Using VASP with PBEsol, we calculate the mean nearest-neighbour distance of 15 crystals of four elements one at a time until one comes within 0.030 Å of 1.927 Å.

Below we list the mean atomic mass, which is already available for all candidates.

| candidate | structure | mean atomic mass (u) |
|---|---|---|
| Mg2SeSO2 | R3m | 32 |
| AlGaTlSb3 | Imm2 | 111 |
| Hg5TeSe2S2 | C222 | 135 |
| ZnHg2Te2S | Imm2 | 126 |
| Nd2FeRhO6 | P4/mmm | 54 |
| SrTi2SnO6 | Amm2 | 40 |
| CuPb2TeO6 | Fm-3m | 70 |
| Li2NbVS6 | R-3 | 35 |
| Hf2GeSnO8 | Cmmm | 56 |
| Mg4AsNCl2 | I-4m2 | 32 |
| Y2Pt2SiTe | R3m | 121 |
| ZrHf2Pb3O9 | P4/mmm | 81 |
| PtIrSiGe | P2_1/m | 122 |
| V2InAgO6 | P4/mmm | 42 |
| AuBiTeSe | R3m | 153 |

For crystals of four elements, a higher mean atomic mass has mostly gone along with a larger mean nearest-neighbour distance in earlier results. That trend guides which candidate to try. Our first calculation, for Y2Pt2SiTe, yields 2.699 Å. The last result is too high, which points to a crystal with a lower mean atomic mass. For Mg2SeSO2, with 32 u, we get 1.938 Å. So this crystal is the one sought, found in two runs.